**Solution: the biaxial strain in the (0001) plane needed for a given density of AlGaSbAs (R3m)**

Problem: find the biaxial strain in the (0001) plane for which the density of AlGaSbAs (R3m) is 4.71 g/cm³, within 0.01 g/cm³. Method: calculations with LDA, carried out in GPAW. The available settings are 0, +0.8, +1.6 and +2.4 %, and no other values can be run.

We start at 0 %. The result is 4.82 g/cm³.

The value so far is too high. Since stretching a crystal usually lowers its density, the next setting to try is +1.6 %, which gives 4.71 g/cm³.

This is within the tolerance of the target, so the search ends here.